At which biaxial strain in the (001) plane does the minimum optical phonon frequency of CaF2 (fluorite) come to 255.8 cm⁻¹, within 2.0 cm⁻¹? Calculations with r2SCAN in VASP answer this. Runs are possible at 0, +1.5, +3 and +4.5 % only.

At 0 %, the first calculation gives 272.7 cm⁻¹. The first result, from a setting at the end of the range, lies above the target. The remaining settings all lie on one side, and the search picks +1.5 % from them. This run returns 256.1 cm⁻¹. The value falls within the tolerance of the target, which ends the search.